Calculations with CHGNet 0.3.0 in the chgnet package, one candidate at a time, look for a surface energy of 0.985 J/m² within 0.030 J/m² among 12 films that contain silicon. The mean nearest-neighbour distance of the candidates, from earlier calculations:

```
candidate       crystal structure    film  mean nearest-neighbour distance (Å)
PtIrSiGe(010)              P2_1/m   5.4 Å                                 2.42
NiSi(001)                   P2_13   4.5 Å                                 2.28
HfSi(001)                    Pnma   5.2 Å                                 2.54
PtSi2SnC2(010)               Imm2   6.5 Å                                 1.98
TiSi2(001)                   Fddd  10.6 Å                                 2.54
LiSiNO(100)                Pca2_1  10.5 Å                                 1.71
NiPtSi2(100)               Pmn2_1   3.5 Å                                 2.28
PrAg2Si2(100)              I4/mmm   4.2 Å                                 2.58
CoSi(001)                   P2_13  11.1 Å                                 2.30
Si2N2O(110)                Cmc2_1   4.7 Å                                 1.66
NiPdSi(10-10)               P-62m  10.7 Å                                 2.32
FeSi(001)                   P2_13   4.4 Å                                 2.27
```

For films that contain silicon, earlier results link a larger mean nearest-neighbour distance mostly to a lower surface energy. The choice of candidates follows this.

Starting with Si2N2O(110): surface energy 1.562 J/m². The result is too high, which points to a larger mean nearest-neighbour distance. The next candidate is therefore NiPdSi(10-10), with a mean nearest-neighbour distance of 2.32 Å, and it gives 1.010 J/m². Close enough to 0.985 J/m², so this is the crystal sought.